Tuning the band gap of MgO (rock salt) by thickness of a film with (001) faces

Calculations with PW91 in VASP were used to determine at which thickness of a film with (001) faces the band gap of MgO (rock salt) came to 3.607 eV, within 0.009 eV. Runs were possible at 6.3, 8.4, 10.5 and 12.6 Å and at no intermediate or further settings.

The search began at 8.4 Å, which gave 3.557 eV.

Too low a value had been obtained, and with only one run the direction was unclear. At 12.6 Å, the second run gave 3.635 eV.

The target lay between the results at 8.4 Å and 12.6 Å, so the next run was made at 10.5 Å, which gave 3.603 eV.

The result lay within the tolerance of the target, so the search for 3.607 eV was complete after three runs.